**Crystals that contain rubidium screened by formation energy**

The aim was to find which of 13 crystals that contain rubidium had a formation energy of −0.7458 eV/atom, within 0.0700 eV/atom. The formation energy was calculated with PBEsol in VASP 6.6.1, one candidate at a time.

For all candidates, the mean atomic mass had been known in advance:

```
candidate       structure  mean atomic mass (u)
RbAu3PBr             P3m1                   131
Rb2MgC2O6            R-3m                    29
RbBiTe2          P6_3/mmc                   137
Rb4PdPtCl8         I4/mmm                    66
CsRbAgAsCl6         F-43m                    61
RbSn2PCl6          P4/mmm                    57
Rb4AlGa3O8          P-4m2                    44
Rb3Ag3As2            R-3m                    91
RbAuS                Cmcm                   105
RbAlBr4            P2_1/c                    72
Rb4CuIrC4           P-3m1                    65
CsRbO        half-Heusler                    78
RbSn2As3O12           R-3                    41
```

Among crystals that contain rubidium, a higher mean atomic mass had mostly gone with a higher formation energy in earlier results, and the candidates were chosen accordingly.

RbAlBr4 was calculated first and gave −1.4155 eV/atom. Since the value was below the target, the search moved to a higher mean atomic mass with RbAuS, at 105 u, which gave −0.7354 eV/atom. This crystal met the tolerance, and the search stopped after two runs.